Matching a target band gap within crystals of 5 elements

The question here is which of 15 crystals of 5 elements has a band gap of 0.54 eV, within 0.10 eV. We calculate the band gap for one candidate at a time with AM05 in VASP. All geometries were relaxed with PBEsol beforehand. The mean atomic mass is already known for every candidate, as listed below.

<table>
<tr><th>candidate</th><th>structure</th><th>mean atomic mass (u)</th></tr>
<tr><td>Cs2Ag4IBrCl4</td><td>Pm</td><td>87.2</td></tr>
<tr><td>Ta2FeRuPb4O12</td><td>I4/mmm</td><td>77.0</td></tr>
<tr><td>ZrHfSiSnO8</td><td>Pmmm</td><td>45.4</td></tr>
<tr><td>K2Ag4IBrCl4</td><td>Pm</td><td>71.5</td></tr>
<tr><td>ZrHf2Si2GeN8</td><td>C2</td><td>49.2</td></tr>
<tr><td>In4Ni5Cu2Ag2Pd3</td><td>Cm</td><td>88.4</td></tr>
<tr><td>NaLi2Sc3N3Cl3</td><td>Cm</td><td>26.7</td></tr>
<tr><td>AlGaIn2SbAs3</td><td>Amm2</td><td>84.1</td></tr>
<tr><td>ZrTaAl12WMo</td><td>Pmm2</td><td>54.7</td></tr>
<tr><td>In4Ni3Cu2Ag2Pd5</td><td>Cm</td><td>94.4</td></tr>
<tr><td>Ba4ZrHfPb2O12</td><td>I4/mmm</td><td>71.3</td></tr>
<tr><td>LaScAlGaO6</td><td>R3</td><td>37.7</td></tr>
<tr><td>ScAlIn4As5N</td><td>P3m1</td><td>76.7</td></tr>
<tr><td>HfSiGeSnO8</td><td>Pmmm</td><td>43.8</td></tr>
<tr><td>AlGaIn2As2P2</td><td>Fmm2</td><td>67.3</td></tr>
</table>

In earlier results for crystals of 5 elements, the crystals with a smaller band gap were mostly the ones with a higher mean atomic mass, so we use the mean atomic mass to guide the search.

We start with NaLi2Sc3N3Cl3, which gives 3.49 eV.

To bring the value down, we choose a crystal with a higher mean atomic mass, namely Ba4ZrHfPb2O12 (71.3 u). The result is 0.55 eV.

The result falls inside the tolerance, so this crystal is the one we were after.